Protocol: finding a chosen electron affinity within a set of films with (11-20) faces that contain tin

Out of 10 films with (11-20) faces that contain tin we seek one whose electron affinity is 3.363 eV to within 0.040 eV, computing the electron affinity for one candidate at a time with PBE in VASP 6.6.1.

Before the search starts, the band gap of the candidates is already available from earlier calculations. The values are collected here.

| candidate | crystal structure | film | band gap (eV) |
|---|---|---|---|
| MgSnAs2(11-20) | – | 9 Å, As at the surface | 0.558 |
| GeSn2Te2Se(11-20) | P3m1 | 8.7 Å | 0.719 |
| Mg2Sn2BiAs3(11-20) | – | 9 Å, Bi at the surface | 0.344 |
| GeSn2C(11-20) | R3m | 7.9 Å | 0.188 |
| Ge4SnC(11-20) | P3m1 | 7.8 Å | 0.173 |
| Ge3Sn(11-20) | P3m1 | 6.3 Å, H-capped | 1.650 |
| Ge4SnTe4S(11-20) | R3m | 8.4 Å | 0.766 |
| MgSnTeC(11-20) | R3m | 3.9 Å | 1.152 |
| Sn5Se3S2(11-20) | R-3m | 4.2 Å | 1.308 |
| Mg2Sn2SbAs3(11-20) | – | 9 Å, Sb at the surface | 0.430 |

For films with (11-20) faces that contain tin, earlier results suggest that the band gap and the electron affinity mostly move in opposite directions. Candidates with a larger band gap are therefore expected to have a smaller electron affinity.

Mg2Sn2BiAs3(11-20) is calculated first, and its electron affinity is 4.340 eV. Because the last result exceeds the target, Ge3Sn(11-20) is taken next for its larger band gap of 1.650 eV. Its result is 3.342 eV. The result matches the target of 3.363 eV within the tolerance, and this crystal is the one sought. The search ends after two runs.